Aim of this series: the biaxial strain in its plane giving Al6Se5S (single layer) a band gap of 1.88 eV within 0.01 eV, found from runs with PBEsol in Quantum ESPRESSO. Runs were possible only at 0, +0.5, +1 and +2 %.

The first run, at 0 %, gave 2.00 eV. The first run had used a setting at one end of the range, and its result was too high. Only settings on one side were left, so +1 % came next. It gave 1.94 eV.

From a straight line through the last two points, the target lay at about +2.00 %. At +2 %, the nearest available setting, the result was 1.88 eV. The result lay within the tolerance, so the search stopped there.